Screening crystals that contain germanium for a target volume per atom

Using VASP with rev-vdW-DF2, the workflow calculates the volume per atom of 14 crystals that contain germanium one by one until it finds a value of 22.337 Å³, within 0.600 Å³. The following table lists the known mean atomic mass of each candidate.

```
candidate	structure	mean atomic mass (u)
ZrSi7Ge4C4	P3m1	39
MgGe2SnO4	Cm	44
Al2CuGeSe5	P3m1	65
GeSnS2	Cc	64
GeSnTeSe	Pmn2_1	99
GePb4C3	R3m	117
ZnCdGe2O4	Cm	48
GeBi3SbS7	P3m1	87
Si2GeC2	Imm2	31
NbSi5Ge3C3	P3m1	41
Ge2Sb2Te5	P-3m1	114
ZnGeSn2O4	P4mm	55
VGe2SbTe5	P3m1	106
MgGe2Sn3O6	P4mm	52
```

For crystals that contain germanium, a higher mean atomic mass has mostly been found together with a larger volume per atom in earlier results. The search uses this to decide which candidate to calculate next. The first candidate is ZnCdGe2O4, whose volume per atom comes out as 12.782 Å³. This is too low, so the next candidate should have a higher mean atomic mass. The choice is GeSnTeSe, whose mean atomic mass is 99 u, and it gives 27.777 Å³. A linear estimate based on the last two results points to a mean atomic mass of about 80 u, so GeBi3SbS7, whose mean atomic mass of 87 u is nearest among those left, is calculated next. It gives 24.669 Å³. With the last result too high, GeSnS2 is chosen next for its lower mean atomic mass of 64 u. Its calculation gives 22.883 Å³. This crystal is therefore the one the search was looking for, and the search ends after four runs.